The aim is to find the pressure at which the density of AlInCdO4 (R3m) reaches 6.487 g/cm³, within 0.030 g/cm³. Calculations with PBE in VASP 6.6.1 answer this. Calculations could be carried out at 0, 5, 10 and 15 GPa and at no other settings.

We begin at 0 GPa. The result is 5.940 g/cm³. The value obtained so far is too low. Since pressure raises the density, the search moves to 5 GPa. This run gives 6.133 g/cm³.

The last two runs suggest, on a straight line, a setting of about 14.2 GPa. The closest available choice is 15 GPa, which gives 6.469 g/cm³. This is close enough to the target value of 6.487 g/cm³. The search therefore ends.